A search over crystals that contain tellurium for a given minimum direct gap

Using RPBE in GPAW, the minimum direct gap of 10 crystals that contain tellurium is calculated one at a time until one comes to 1.30 eV, within 0.05 eV. Before these calculations, the structures had been relaxed with PBEsol.

Below, each candidate is listed with its mean atomic mass, which was known beforehand.

```
candidate	mean atomic mass (u)
Zn4TeS3 (P3m1)	60.7
BiSbTe2S (Cm)	123.6
SbAsTe2S (Cm)	96.8
Zn6TeSe3S2 (C2)	68.4
Ge2Bi2Te4Se (Cm)	128.1
MgCdTe2 (R3m)	98.0
Cd4HgTe5 (I-4)	128.8
ZnBeTeSe (P3m1)	70.2
HgCdTe2 (P-4m2)	142.1
HfTeO4 (Cmmm)	61.7
```

In earlier results for crystals that contain tellurium, the ones with a higher mean atomic mass were mostly the ones whose minimum direct gap was smaller, and that guided the order of the search.

I started with Cd4HgTe5, which gave 0.61 eV.

That is too low, so the next candidate has a lower mean atomic mass: SbAsTe2S, with 96.8 u. It gave 0.42 eV.

With SbAsTe2S, the result went the wrong way, which shows that the mean atomic mass doesn't decide everything. I continued the search. Since the result is below the target, I moved to a lower mean atomic mass and took HfTeO4 (61.7 u), which gave 1.81 eV.

The linear estimate from the last two results is a mean atomic mass of about 74.6 u. The remaining candidate nearest to that is ZnBeTeSe, at 70.2 u, and it gave 1.30 eV.

Since that is close enough to 1.30 eV, this crystal is the one the search was meant to find, and the search ends after four runs.